**Screening crystals that contain zinc for a chosen band gap**

Our task is to find, among 9 crystals that contain zinc, a crystal with a band gap of 0.607 eV, within 0.040 eV. Each candidate is calculated in turn with PBE, using VASP 6.6.1.

Before starting, we list the formation energy of each candidate, which is known from earlier calculations.

```
candidate         formation energy (eV/atom)
CaZn2SnO4 (C2/m)                       -1.53
ZnSnO3 (Ibam)                          -1.34
Zn3Te2S (P-3m1)                        -0.23
Zn3Cd5Se8 (Cm)                         -0.64
Zn3Cd4Se7 (Imm2)                       -0.64
ZnSnO3 (P2/c)                          -1.38
ZnHg4Te5 (I-4m2)                       -0.21
Zn4CdTe2S3 (R3m)                       -0.58
NaY2Zn8In (Pmm2)                       -0.22
```

For crystals that contain zinc, earlier results suggest that the formation energy and the band gap tend to move in opposite directions: a higher formation energy mostly comes with a smaller band gap. This helps us choose among the candidates.

For the first candidate, Zn3Te2S, the band gap comes to 0.000 eV. As the last result is too low, we pick Zn3Cd5Se8, whose formation energy of -0.64 eV/atom is lower, and find 0.594 eV. This crystal thus meets the target of 0.607 eV within the tolerance, and the search is complete after two runs.